Finding a crystal of a chosen maximum zone-centre phonon frequency without LO shift among crystals of space group P4/m

A search is made among 13 crystals of space group P4/m for a maximum zone-centre phonon frequency without LO shift of 312.60 cm⁻¹, within 30.00 cm⁻¹. One candidate at a time is calculated, with PBE in VASP.

Known mean nearest-neighbour distance of the candidates, from previous calculations:

| candidate | mean nearest-neighbour distance (Å) |
|---|---|
| LiAu2SbI6 | 2.9707 |
| Na2TaNbO6 | 2.1035 |
| Li2TaSbO6 | 2.0633 |
| Sr2HfSnO6 | 2.1929 |
| Na2CuSbI6 | 3.0205 |
| Sr2HfTiO6 | 2.1324 |
| Li2TaAsO6 | 1.9683 |
| Li2TaPO6 | 1.8868 |
| Na2LiSbI6 | 3.0885 |
| LiCu2SbI6 | 2.9708 |
| LiAg2SbI6 | 3.0041 |
| Li2TaNbO6 | 2.0642 |
| KNa2SbI6 | 3.1618 |

Among crystals of space group P4/m, a larger mean nearest-neighbour distance has mostly gone with a lower maximum zone-centre phonon frequency without LO shift in earlier results. The choice is guided by this. First candidate: Sr2HfTiO6. Result: 770.90 cm⁻¹. Too high. Next comes LiAu2SbI6, whose mean nearest-neighbour distance is larger (2.9707 Å). Result: 328.70 cm⁻¹. The target of 312.60 cm⁻¹ is met by this crystal. The search is complete after two runs.